The goal is a formation energy of -2.237 eV/atom, within 0.070 eV/atom. The candidates are 11 crystals of space group C2/m. We compute them one by one using PBE in the unnamed code.

The table below lists the mean nearest-neighbour distance for each candidate. These values come from earlier calculations.

```
candidate   mean nearest-neighbour distance (Å)
Fe2Co5                                     2.47
Sc3Ga2InN6                                 2.17
MgZn6O7                                    2.15
YSc4AlN6                                   2.22
Hf4CdPt                                    2.95
Si2Sn                                      2.44
FePd                                       2.55
WMo3N4                                     2.17
Zr2V2WMo                                   2.78
TiNbMo2O8                                  2.01
TiNb2N3                                    2.14
```

Here is a rule of thumb for crystals of space group C2/m. When the mean nearest-neighbour distance is larger, the formation energy is mostly higher, too. Earlier results support this, and we use it to choose.

Take MgZn6O7 first. It gives -1.472 eV/atom.

That is too high. So we want a crystal whose mean nearest-neighbour distance is smaller. We take TiNbMo2O8, with a mean nearest-neighbour distance of 2.01 Å. It gives -2.263 eV/atom.

That is close enough to the target. This crystal is the one, and it took two runs to find.